I want to find the pressure at which the lattice parameter c of Al2SiO5 (P-1) reaches 7.7769 Å, within 0.0020 Å, using rigid-ion Morse calculations in LAMMPS. For this, I am restricted to runs at 0, 1.5, 3 and 4.5 GPa.

The first run, at 0 GPa, gives 7.8270 Å.

The current value is too high, and pressure usually shortens the lattice parameters. That points me to 1.5 GPa, which came out at 7.8103 Å.

A straight line through the last two runs reaches the target at about 4.5 GPa. The nearest setting available is 4.5 GPa, which gives 7.7781 Å.

That matches 7.7769 Å within tolerance. Done.